The aim is to find the thickness of a film with (110) faces at which the ionisation energy of NaCl (rock salt) reaches 6.50 eV, within 0.01 eV. Calculations with PBEsol in Quantum ESPRESSO are used to answer this. Runs can be performed at 4, 7.9, 11.9 and 15.8 Å, and at no settings in between.

Starting from 7.9 Å, the first result is 6.31 eV. The value is below the target. Since one run alone does not indicate the direction, a second calculation follows at 4 Å, yielding 6.50 eV. The value is close enough to the target, and the search ends after two runs.